Calculations with PBEsol, performed in VASP, were used to establish at which biaxial strain in its plane the band gap of CuF2 (single layer) came to 0.49 eV within a tolerance of 0.01 eV. No settings other than 0, +1, +2 and +4 % could be used for the runs.

Starting at 0 %, the calculation gave a value of 0.67 eV. Because the opening run sat at an extreme of the range and its result exceeded the target, the search continued from the one side left open. Setting +1 % was tried next and yielded 0.63 eV. A straight line through the last two results reached the target at about +4.5 %. The nearest available setting was +4 %, which gave 0.49 eV. This value satisfied the tolerance set for the target, and the search finished after three runs in total.